We search 9 crystals of space group I-42m for an elastic constant C13 of 88.61 GPa, within 3.00 GPa, calculating one candidate at a time with PET-OMat-S in UPET 0.3.1.

We begin from the volumes per atom obtained in earlier calculations, shown for each candidate in the table that follows.

```
candidate   volume per atom (Å³)
GaAgHg2Te4                34.265
Na3BiO4                   17.768
CaBe3O4                    8.978
BeHg3O4                   14.628
Mn2AlAgO4                 13.531
InCd2CuS4                 23.843
NaAg2PS4                  22.905
AlFe6PN2                  10.225
NbCu3Se4                  22.269
```

For crystals of space group I-42m, earlier results indicate that the volume per atom and the elastic constant C13 mostly move in opposite directions, with a larger volume per atom going with a lower elastic constant C13. We let this guide the search. For the first candidate, Na3BiO4, the calculation gives 35.02 GPa. That is too low, so the next candidate should have a smaller volume per atom: CaBe3O4, with 8.978 Å³, which gives 130.35 GPa. Drawing a straight line through the last two results, we expect the target near a volume per atom of 12.827 Å³. The closest remaining candidate is Mn2AlAgO4 (13.531 Å³), which yields 95.64 GPa. On a straight line through the last two points, the target corresponds to a volume per atom of about 14.453 Å³. We therefore take BeHg3O4, whose volume per atom of 14.628 Å³ is the closest left, and obtain 89.85 GPa. The search is thus finished after four runs, since this crystal is the one we set out to find.